## Which of the crystals of space group R3m has the minimum optical phonon frequency we are after

Which of the 8 crystals of space group R3m has a minimum optical phonon frequency of 57.35 cm⁻¹, give or take 3.00 cm⁻¹? I checked one candidate at a time with MACE-MPA-0+D3(BJ) calculations in MACE 0.3.16. The table gives the mean atomic mass, known beforehand, for each candidate.

```
candidate    mean atomic mass (u)
AlGa2In2Sb5                100.49
ZnSiN2                      30.37
As2Te2S                     87.42
MgZn4O5                     36.58
In5SbAs2P2                  90.77
Ga2In3As3P2                 77.06
ScZnAlO4                    28.76
Si4SnC5                     29.11
```

The guide here was a trend from earlier results for crystals of space group R3m, in which a higher mean atomic mass mostly comes with a lower minimum optical phonon frequency.

First up was In5SbAs2P2, with a result of 25.27 cm⁻¹. To bring the value up, I chose As2Te2S, with a lower mean atomic mass of 87.42 u, and it gave 12.57 cm⁻¹. That moved away from the target. So for As2Te2S the mean atomic mass alone doesn't decide it. Since the result was too low, I moved to a crystal with a lower mean atomic mass, Ga2In3As3P2 (77.06 u), and got 32.66 cm⁻¹. With the result too low, MgZn4O5 came next because of its lower mean atomic mass (36.58 u). It gave 57.44 cm⁻¹. That matches the target of 57.35 cm⁻¹, so the search among the crystals ended here after four runs.